**Which of the films with (010) faces that contain sulfur has the wanted electron affinity**

Which of 13 films with (010) faces that contain sulfur has an electron affinity of 3.856 eV, within 0.050 eV? We calculate the electron affinity for one candidate at a time, using PBEsol in the unnamed plane-wave code.

The table below lists the band gap of each candidate. These values come from earlier calculations.

| candidate | crystal structure | film | band gap (eV) |
|---|---|---|---|
| Ga2In2Te5S(010) | Cm | 4.2 Å | 1.460 |
| Sc2TeS2(010) | Immm | 12.6 Å | 0.887 |
| Pb7Se2S5(010) | C2/m | 8.5 Å | 0.507 |
| Mg6Se5S(010) | C2/m | 5.7 Å | 0.176 |
| Pb3Se2S(010) | Immm | 6.0 Å | 1.226 |
| In3BiS6(010) | P2_1/m | 5.8 Å | 0.634 |
| Mg2CdSeS2(010) | Cmc2_1 | 10.7 Å | 2.346 |
| Ag2S3(010) | Fdd2 | 12.3 Å | 1.308 |
| Pb5Te2Se2S(010) | R3m | 6.6 Å | 0.508 |
| Na2In3AgS6(010) | C2/m | 11.3 Å | 1.862 |
| K4HfCS6(010) | Imm2 | 5.7 Å | 1.907 |
| Cd4PbS5(010) | C2/m | 7.8 Å | 0.813 |
| InAgS2(010) | Pna2_1 | 4.1 Å | 1.945 |

Earlier results for films with (010) faces that contain sulfur show a trend. Those with a larger band gap mostly have a smaller electron affinity. I used this to choose the next candidate.

We start with Sc2TeS2(010). The result is 4.411 eV. Since the result is too high, we look for a larger band gap. Ga2In2Te5S(010) has 1.460 eV. Its result is 4.131 eV. A straight line through the last two results puts the target at a band gap of about 2.023 eV. Of the crystals left, InAgS2(010) comes closest, at 1.945 eV. It gives 3.959 eV. Fitting a straight line to the last two results, we expect the target at a band gap of about 2.235 eV. The best match left is Mg2CdSeS2(010), with 2.346 eV. This gives 3.852 eV. This is within the tolerance. So this crystal is the one, found after four runs.